## Films with (100) faces: selection of a crystal with a given surface energy

This search concerns 11 films with (100) faces, of which one with a surface energy within 0.080 J/m² of 3.140 J/m² is to be found. Each candidate is evaluated separately in LAMMPS with EAM.

The table below lists the mean nearest-neighbour distance of the candidates, as determined in earlier calculations.

```
candidate	crystal structure	film	mean nearest-neighbour distance (Å)
W3Mo2(100)	C2/m	6.4 Å	2.67
Al4Ag3(100)	C2/m	11.4 Å	2.82
TiTa(100)	Cmmm	9.7 Å	2.79
Al5Ni2(100)	C2/m	13.3 Å	2.52
TiAg(100)	P4/nmm	10.2 Å	2.85
Fe3Ni2(100)	C2/m	5.7 Å	2.39
MgPd2Pt5(100)	I4/mmm	9.7 Å	2.69
AlAg8(100)	I4/mmm	8.5 Å	2.82
PdPt(100)	P4/nmm	5.5 Å	2.64
Ni2Cu(100)	I4/mmm	3.7 Å	2.50
Al4Cu3(100)	C2/m	8.8 Å	2.55
```

The choice of candidates is guided by earlier results for films with (100) faces, in which a larger mean nearest-neighbour distance mostly goes with a lower surface energy.

TiAg(100) was calculated first and yielded 1.299 J/m². As the last result is too low, Ni2Cu(100), with a smaller mean nearest-neighbour distance (2.50 Å), was calculated next and gave 3.085 J/m². The search concludes with Ni2Cu(100), for which 3.085 J/m² is obtained, within tolerance of the target.